# Tuning the density of Ge (diamond) by pressure

Which pressure gives Ge (diamond) a density of 5.40 g/cm³, within 0.02 g/cm³? Runs with r2SCAN in VASP are used to find it. Runs are available only at 0, 2, 4 and 8 GPa.

The first setting is 0 GPa. It gives 5.27 g/cm³. So far the result is too low. Because pressure raises the density, the search moved to 2 GPa. That run gave 5.40 g/cm³. This meets the target. At 2 GPa, the value is 5.40 g/cm³.